The ionisation energy of films with (110) faces: a screening for a specified value

The question is which of 14 films with (110) faces has an ionisation energy of 4.854 eV, within 0.100 eV. The ionisation energy is calculated for one candidate at a time with r2SCAN in GPAW 26.7.0.

Earlier calculations provide the band gap for every candidate. These values are given in the following table.

| candidate | crystal structure | film | band gap (eV) |
|---|---|---|---|
| CdSe(110) | zinc blende | 10.9 Å | 1.623 |
| SnSeS(110) | Imma | 10.6 Å | 0.852 |
| Ge3C2(110) | Imm2 | 8.1 Å | 0.194 |
| BaWO4(110) | I4_1/amd | 11.3 Å | 4.664 |
| Ba2CaMoO6(110) | Fm-3m | 5.9 Å | 2.834 |
| TiO2(110) | rutile | 6.5 Å | 2.843 |
| LiCl(110) | rock salt | 10.7 Å | 5.874 |
| GaAs(110) | zinc blende | 6.1 Å | 0.548 |
| Mg2Si(110) | antifluorite | 11.2 Å | 0.636 |
| YN(110) | rock salt | 8.6 Å | 0.189 |
| SnTe(110) | rock salt | 9.1 Å | 0.707 |
| TaC(110) | zinc blende | 6.8 Å | 0.287 |
| CdGeAs2(110) | I-42d | 8.6 Å | 0.815 |
| Zn2CdO3(110) | Cmc2_1 | 10.1 Å | 1.088 |

Earlier results for films with (110) faces show that those with a larger band gap mostly have a higher ionisation energy. This guides the choice of candidates. Beginning with TiO2(110), the calculation yields an ionisation energy of 7.828 eV. This is above the target, so a crystal with a smaller band gap is taken next. The choice is YN(110), whose band gap is 0.189 eV, and it gives 2.634 eV. Joining the last two results by a straight line places the target near a band gap of 1.323 eV. Among the candidates left, Zn2CdO3(110) (1.088 eV) is the closest, and its calculation yields 5.798 eV. On a linear estimate from the last two results, the target corresponds to a band gap of about 0.820 eV. The nearest remaining candidate is CdGeAs2(110), with 0.815 eV. It gives 5.222 eV. Because the result lies above the target, the choice falls on a crystal with a smaller band gap, namely Ge3C2(110) (0.194 eV). The calculated value is 4.795 eV. This lies within the tolerance, and the crystal is accordingly the one being looked for.